Question: at what biaxial strain in the (11-20) plane does the density of WO3 (P6/mmm) reach 6.628 g/cm³, within 0.030 g/cm³? I answered this with r2SCAN calculations in the unnamed plane-wave code. The setting can only take the values -2.4, -1.2, 0, +1.2 and +2.4 %.

At 0 % the result is 6.446 g/cm³. The value so far is too low. Since stretching a crystal usually lowers its density, the next setting to try is −1.2 %, which gives 6.577 g/cm³. The change was in the right direction but too small. A run at −2.4 % gives 6.711 g/cm³. The search ends without a setting inside the tolerance. 6.628 g/cm³ lies between the results of the neighbouring settings −2.4 % and −1.2 %. Of the two, −1.2 % is closer, with 6.577 g/cm³. Drawing a straight line between both results gives about −1.7 % at the target.